Search for a chosen minimum direct gap among crystals of three elements

Which of 12 crystals of three elements has a minimum direct gap of 0.5 eV, within 0.1 eV? The minimum direct gap is calculated for one candidate at a time, with LDA in Quantum ESPRESSO. The crystal structures had been relaxed with r2SCAN before these calculations. The mean atomic mass is already available for each candidate. It is shown in the table.

```
candidate         mean atomic mass (u)
B5Sb2P3 (R3m)                     39.0
AuSi2N3 (Cmc2_1)                  49.2
ScNbO4 (P2/c)                     33.6
HfSiO4 (P-3m1)                    45.1
NaTaO3 (Fd-3m)                    50.4
ZrGeO4 (R-3m)                     38.0
InAlN2 (R3m)                      42.5
ScIn3N4 (P3m1)                    55.7
AlBN2 (R3m)                       16.5
MgZn2O3 (Imm2)                    33.8
Sc2CdS4 (spinel)                  47.2
CdTiO3 (R-3)                      41.7
```

Among crystals of three elements, a higher mean atomic mass mostly goes with a smaller minimum direct gap, according to earlier results. The search made use of this.

The first calculation, for MgZn2O3, gives 1.5 eV.

This exceeds the target. CdTiO3 is chosen next, since its mean atomic mass of 41.7 u is higher. The result is 3.0 eV.

The result for CdTiO3 goes against the rule of thumb. It lies further from the target. Factors other than the mean atomic mass matter as well. The search goes on. We are above the target and therefore move to a higher mean atomic mass. For ScIn3N4, at 55.7 u, we find 0.5 eV.

The crystal meets the condition. The search took three runs.